The strain along [100] under uniaxial stress at which SrHfAl2O6 (Imm2) reaches a given mean nearest-neighbour distance

The target is a mean nearest-neighbour distance of 1.966 Å for SrHfAl2O6 (Imm2), within 0.001 Å. The setting to vary is the strain along [100] under uniaxial stress. Each run uses PBE in GPAW. We can run the calculation at -4.5, -3, -1.5 and 0 % only.

At 0 %, the first run gives 1.976 Å. So far the value is too high. Since stretching a crystal usually moves its atoms apart, we move to -3 %. The result is 1.970 Å. From the last two runs, a straight line puts the target at about -5.0 %. The nearest setting is -4.5 %. There we get 1.966 Å. This meets the target 1.966 Å. No further runs are needed.